This search looks for the thickness of a film with (110) faces that gives ZnS (zinc blende) a band gap of 3.522 eV, allowing 0.004 eV. All runs are done in GPAW 26.7.0 with HSE06@PBE. All calculations start from structures relaxed earlier with PBE. For this search, runs are limited to 3.8, 5.8, 7.7 and 9.6 Å.

Run 1 is made at 5.8 Å. Result: 3.528 eV.

The result exceeds the target, and one run gives no direction. The second run, at 7.7 Å, yields 3.519 eV. The value is within the tolerance. The search ends.